For Mg3AsP (Cmme), the aim is a band gap of 0.475 eV, within 0.008 eV, and the strain along [001] under uniaxial stress needed for it is sought through calculations with PBEsol in GPAW 26.7.0. Runs could be performed at -2.4, -1.2, 0, +1.2 and +2.4 % and at no other settings.

At -2.4 %, the first run yields 0.512 eV. With the first run placed at the extreme end of the range and its result too high, the search could only move in one direction. -1.2 % was therefore tried next, giving 0.470 eV. Since this is within the tolerance of the target value, the search was complete after two runs.